### Search over share of Sb replaced by P for a chosen volume per atom of AlSb (zinc blende)

The task is to find the share of Sb replaced by P at which AlSb (zinc blende) has a volume per atom of 29.2 Å³, to within 0.5 Å³. I use PBE+D3(BJ) in CP2K for the runs. The available settings are 0, 25, 50, 75 and 100 %. I cannot run the calculation at any other value.

I start at 50 %, which gives 24.4 Å³. Too low so far. I need a second point to see the direction, and the run at 100 % gives 20.3 Å³.

The last step went the wrong way, so I run at 25 %, on the other side. It gives 26.8 Å³. The direction was right, but the step fell short, so the next run is at 0 %. It yields 29.3 Å³. The search is complete after four runs, as the result falls within the tolerance.